Finding the biaxial strain in the plane normal to [001] that gives SiC (wurtzite) the wanted band gap

We looked for the biaxial strain in the plane normal to [001] at which the band gap of SiC (wurtzite) comes to 1.97 eV, give or take 0.02 eV. All runs were done with PBEsol in the unnamed code. The available runs cover -3, -2.4, -1.8, -1.2, -0.6 and 0 %, and nothing in between or beyond.

A first calculation at 0 % comes out at 2.12 eV.

An extreme setting was tried first. The value there is too high. Only one direction is left open. Setting -1.2 % is run next. It yields 1.97 eV. That counts as a match for the target, and the search ends here after two runs.